The task is to find the pressure at which TiTa5Ru6 (P2/m) has a lattice parameter a of 5.3748 Å, within 0.0030 Å. Calculations with r2SCAN, run in VASP 6.6.1, provide the answer. The available runs cover 0, 3, 6 and 12 GPa and nothing in between.

A first run at 12 GPa returns 5.3419 Å.
The value so far is too low. Since pressure usually shortens the lattice parameters, the next setting to try is 3 GPa, which gives 5.3912 Å.
A linear estimate from the last two results points to about 6.0 GPa. We run the nearest available setting, 6 GPa, and get 5.3740 Å.
This lies close enough to the target to end the search.